## Finding the strain along [1-100] under uniaxial stress at which AlNi (R-3m) reaches a target transverse strain

The goal is a transverse strain of -0.520 % for AlNi (R-3m), within 0.050 %, by adjusting the strain along [1-100] under uniaxial stress. The runs below were done with MACE-MPA-0 in MACE 0.3.16. Runs can be set up at -1.6, -0.8, +0.8 and +1.6 %, but not at any setting other than these.

The first run, at +0.8 %, gives -0.250 %. Here it helps to recall that a crystal that is stretched in one direction usually shrinks across it. The value is currently too high, so the next run uses +1.6 % and gives -0.488 %. This result is close enough to -0.520 %, and the search ends after two runs.